**Looking through aluminium vacancies for a crystal of the right defect formation energy**

Among 9 aluminium vacancies, the goal is a defect formation energy of 2.936 eV, within 0.300 eV. Candidates are calculated individually with r2SCAN using VASP 6.6.1. Earlier calculations give the outward shift of the neighbours for every candidate, listed below.

```
candidate	crystal structure	defect	mean outward shift of neighbours (Å)
Sc3Al3WO12	R3	Al vacancy, cell of 37 atoms	0.385
GaAlN2	P3m1	Al vacancy (site 1 of 2), cell of 31 atoms	0.218
ZrAl3	I4/mmm	Al vacancy (site 1 of 3), cell of 31 atoms	-0.016
Al5SbAs3P	Cm	Al vacancy (next to 1 As, 2 P and 1 Sb), cell of 29 atoms	-0.222
Al5InP6	P3m1	Al vacancy (site 1 of 5), cell of 47 atoms	0.041
TiAl6W	C2/m	Al vacancy (next to 8 Al, 2 Ti and 2 W), cell of 23 atoms	-0.021
InAlN2	P3m1	Al vacancy, cell of 35 atoms	0.368
ScAl2InN4	P3m1	Al vacancy (site 2 of 2), cell of 31 atoms	0.321
LiAlAg2	Heusler	Al vacancy, cell of 31 atoms	-0.047
```

In aluminium vacancies, the outward shift of the neighbours and defect formation energy have tended to move together in earlier results: a larger outward shift of the neighbours mostly means a higher defect formation energy. That guides the search.

For the first calculation I took the Al vacancy in Sc3Al3WO12. The result is 10.281 eV. Since the result is too high, I moved to a crystal with a smaller outward shift of the neighbours, namely the Al vacancy in TiAl6W (-0.021 Å), which gives 1.809 eV. Drawing a straight line through the last two points, the target corresponds to an outward shift of the neighbours near 0.033 Å. The nearest remaining crystal is the Al vacancy in Al5InP6 (0.041 Å), which gives 4.986 eV. Fitting a straight line to the last two results suggests an outward shift of the neighbours of about 0.001 Å. Among the remaining candidates, the Al vacancy in ZrAl3 (-0.016 Å) is nearest, and it gives 2.047 eV. At this point there is nothing left to try. The rule we used, together with the values already in hand, puts the outward shift of the neighbours of the wanted crystal between -0.016 Å and 0.041 Å, with 2.936 eV as the aim. None of the untried candidates has a value in that range. For reference, the Al vacancy in ZrAl3 came closest at 2.047 eV.